Determination of the strain along [11-20] under uniaxial stress that gives Al2Ga2BP5 (R3m) the required mean nearest-neighbour distance

The question addressed here is which strain along [11-20] under uniaxial stress gives Al2Ga2BP5 (R3m) a mean nearest-neighbour distance of 2.291 Å, with a tolerance of 0.002 Å. The answer is obtained from GFN1-xTB calculations in tblite. Calculations are available only at the following settings: -4.5, -3, -1.5 and 0 %.

A first calculation is carried out at 0 %. It gives 2.294 Å.

With the value too high, the relation that stretching a crystal usually moves its atoms apart determines the side on which to continue. The run at -1.5 % returns 2.286 Å. Since -1.5 % and 0 % are neighbours and their results fall on either side of 2.291 Å without meeting the tolerance, no further setting remains to be tried. Of the two, 0 % comes closest, with 2.294 Å. Interpolating linearly gives an estimate of about -0.6 %.